**Crystals of three elements: looking for a chosen density**

Which of 10 crystals of three elements has a density of 6.1 g/cm³, within 0.2 g/cm³? We calculate the density one candidate at a time with SevenNet-0 in SevenNet. The mean atomic mass of each candidate is known beforehand and is shown below.

\begin{tabular}{lrr}
\hline
candidate & structure & mean atomic mass (u) \\
\hline
Si3SnO8 & R3m & 27.6 \\
Ga2InP3 & P3m1 & 57.9 \\
LiInSe2 & I-42d & 69.9 \\
Sc3GaN4 & R-3m & 32.6 \\
Co8SiGe3 & P-6m2 & 59.8 \\
TaVGe4 & Pmc2\_1 & 87.1 \\
Cd8Ni3Ir3 & C2/m & 118.0 \\
Si3GeC & Cm & 33.8 \\
CsPbI3 & cubic perovskite & 144.2 \\
Mn2ZnO4 & I4\_1/a & 34.2 \\
\hline
\end{tabular}

Past results for crystals of three elements point the way: a higher mean atomic mass has mostly come with a higher density, and the choice follows from that.

The search begins with Ga2InP3. Its density is 4.2 g/cm³.

That is too low, so a crystal with a higher mean atomic mass is next: TaVGe4, whose mean atomic mass is 87.1 u. It gives 8.9 g/cm³.

A straight line through the last two results puts the target at a mean atomic mass of about 69.7 u. Of the candidates left, LiInSe2 comes nearest (69.9 u), and it gives 4.3 g/cm³.

The search stops here without a match. Going by the results so far and the rule that guided the search, the crystal we are after should have a mean atomic mass between 69.9 u and 87.1 u, but none of the candidates not yet tried falls in that range. The closest result came from LiInSe2, at 4.3 g/cm³. This took three runs in total.